To find the biaxial strain in the (11-20) plane that gives SiC (P3m1) a volume per atom of 10.12 Å³ (within 0.04 Å³), I ran a series of PET-OMAD-S calculations in UPET. Only the following settings can be run: -1.5, 0, +1.5 and +3 %.

At 0 % the result is 10.35 Å³. The value so far is too high. Since stretching a crystal usually gives it more volume, the next setting to try is −1.5 %, which gives 10.10 Å³. That is within tolerance of the target, so the search stops here. Between the runs, an interpolation gives about −1.38 % as the setting for exactly 10.12 Å³.